AlAs (zinc blende): finding the strain along [001] under uniaxial stress that gives the wanted uniaxial stress

Goal: a uniaxial stress of -1.08 GPa for AlAs (zinc blende), within 0.10 GPa, by adjusting the strain along [001] under uniaxial stress. Calculations: PBEsol, VASP 6.6.1. The only settings available for runs are -1.6, -0.8, +0.8 and +1.6 %.

I began with -0.8 % and got -0.56 GPa. The result so far is too high. Since more stretching needs more tensile stress, I moved to -1.6 %, which gives -1.09 GPa. This meets the target of -1.08 GPa within the tolerance, and I stopped after two runs.